This section searches for the biaxial strain in the (010) plane that gives Si3Sn3N8 (Pm) a volume per atom of 13.509 Å³, with a tolerance of 0.040 Å³. All runs use r2SCAN, as implemented in VASP. The available settings are limited to -1.2, 0, +1.2 and +2.4 %.

At 0 %, the first run yields 13.261 Å³. So far the value is too low. The next setting, +1.2 %, is chosen on the side indicated by the fact that stretching a crystal usually gives it more volume, and it gives 13.500 Å³. With this result inside the tolerance, the search is complete after two runs.